## Searching crystals of two elements for a target minimum direct gap

This page records a search among 14 crystals of two elements for a minimum direct gap of 3.9 eV, with a tolerance of 0.2 eV. Each candidate is calculated in turn with mBEEF in VASP 6.6.1.

We already have the mean nearest-neighbour distances of all the candidates from earlier work:

| candidate | structure | mean nearest-neighbour distance (Å) |
|---|---|---|
| CdSe | wurtzite | 2.669 |
| MgTe | P4_2/mnm | 2.781 |
| Rb2Te | antifluorite | 3.720 |
| MgS | P4_2/mnm | 2.426 |
| SiO2 | P3_221 | 1.605 |
| LiN3 | C2/m | 1.434 |
| SiC | wurtzite | 1.877 |
| Rb2Se | antifluorite | 3.506 |
| MgSe | zinc blende | 2.571 |
| CdS | P3m1 | 2.557 |
| BP | zinc blende | 1.956 |
| Ga2O3 | R-3c | 1.930 |
| AlN | rock salt | 2.010 |
| Al4C3 | R-3m | 1.953 |

Among crystals of two elements, a larger mean nearest-neighbour distance has mostly gone with a smaller minimum direct gap in earlier results. We use this to choose the next candidate.

For MgTe, the first candidate, the calculated minimum direct gap is 3.4 eV.

Too low, then, so we look for a smaller mean nearest-neighbour distance and pick MgSe (2.571 Å). The result is 3.8 eV.

The result meets the target of 3.9 eV, so this is the crystal we wanted.